Screening crystals that contain tantalum for a set value of mean nearest-neighbour distance

Candidates from a set of 10 crystals that contain tantalum are calculated in turn, with AM05 in VASP 6.6.1, until one has a mean nearest-neighbour distance within 0.020 Å of 2.742 Å.

Known values of mean atomic mass for the candidates are listed below.

| candidate | structure | mean atomic mass (u) |
|---|---|---|
| Ta3W5 | Pmmm | 182.76 |
| TaVSiC | R3m | 68.00 |
| TaMoSi2Ge2 | I4_1md | 79.72 |
| ScTaGe2O6 | Fm-3m | 46.72 |
| Ta3AlC2 | P6_3/mmc | 98.98 |
| TaV3C4 | Pm-3m | 47.73 |
| TaNb4C2N3 | P-6m2 | 61.86 |
| TaNbSe8 | P422 | 90.56 |
| TaMo | P4/nmm | 138.45 |
| Ta3Co3Si2Ge | P-6 | 94.27 |

In earlier results for crystals that contain tantalum, the mean atomic mass and the mean nearest-neighbour distance mostly rise together: a higher mean atomic mass comes with a larger mean nearest-neighbour distance. The search uses this. The first candidate is Ta3Co3Si2Ge. Its mean nearest-neighbour distance comes out as 2.423 Å. A value below the target calls for a higher mean atomic mass. The choice is TaMo, whose mean atomic mass is 138.45 u, and its result is 2.742 Å. The target was 2.742 Å. This crystal meets it within the tolerance, so the search stops here.